At what pressure does the volume per atom of TaCrAlC (P-3m1) come to 12.003 Å³, within 0.050 Å³? The runs below, done with r2SCAN in VASP 6.6.1, answer this. Keep in mind that we can run it at 0, 5, 10, 15 and 20 GPa, and at no other setting.

The first run, at 0 GPa, gave 12.680 Å³. The value so far is too high. Since pressure lowers the volume per atom, the next setting belongs on the side that corrects this, so I tried 5 GPa, which gives 12.388 Å³. A straight line through the last two runs reaches the target at about 11.6 GPa. The nearest setting available is 10 GPa, which gave 12.130 Å³. That step went the right way but not far enough, so the next run was at 15 GPa, further on. It gave 11.895 Å³. Neither 10 GPa nor 15 GPa gives a result within the tolerance, although they are neighbouring settings and 12.003 Å³ lies between their results. Of the two, 15 GPa comes closest, at 11.895 Å³. Drawing a straight line between the two results puts the target at about 12.7 GPa.